Among 13 crystals of space group P-43m, we seek one whose linear thermal expansion coefficient at 300 K is 6.1 ×10⁻⁶/K within 0.5 ×10⁻⁶/K, calculating candidates one by one with PET-OMAD-S in UPET. Earlier calculations give the Debye temperature of each candidate, as listed in the table below.

```
candidate,elastic Debye temperature (K)
B4SbP3,716
Ta3NbRu4Sb4,290
Ga4As3P,327
Y3ScPt4Sb4,271
NbV3Fe4Sb4,306
Al4SbAs3,340
Al3BN4,1086
Mg3ZnTe4,185
In4AsN3,290
K7NaSe4,181
Li4ZnCd3As4,308
Cd4TeS3,195
Ga3InP4,357
```

Earlier results for crystals of space group P-43m show that those with a higher Debye temperature mostly have a smaller linear thermal expansion coefficient at 300 K, and this guides the choice of candidate. The first candidate is Al3BN4, whose linear thermal expansion coefficient at 300 K comes out at 3.4 ×10⁻⁶/K. To raise the result, a candidate with a lower Debye temperature is needed, and B4SbP3 (716 K) is calculated next, giving 3.5 ×10⁻⁶/K. This is too low, so a crystal with a lower Debye temperature is taken next: Ga3InP4, whose Debye temperature is 357 K. It gives 4.9 ×10⁻⁶/K. As the result falls short of the target, the next candidate should have a lower Debye temperature. Ga4As3P, with 327 K, yields 6.1 ×10⁻⁶/K. This crystal therefore meets the requirement, and the search is complete.